**Finding the biaxial strain in the (001) plane at which BaSrTiSnO6 (F-43m) has a given minimum direct gap**

We want the minimum direct gap of BaSrTiSnO6 (F-43m) to be 3.33 eV, within 0.01 eV. The question is which biaxial strain in the (001) plane gives this. Calculations with PBE in CP2K 2026.2 answer it. Structure relaxation was done earlier, with LDA. A calculation is possible at -4.5, -3, -1.5 and 0 %, but at no other setting.

Start with -1.5 %. The calculation returns 3.29 eV. This is too low. One run does not show which way to go. So a second run is made at 0 %. It gives 3.27 eV. Fit a straight line to the last two points. The target falls at about -4.5 %. So the next run is at -4.5 %. It gives 3.36 eV. Draw a straight line through the last two results. It meets the target near -3.0 %. We run at -3 %, the closest setting. The result is 3.33 eV. That is within the tolerance, and no further run is needed.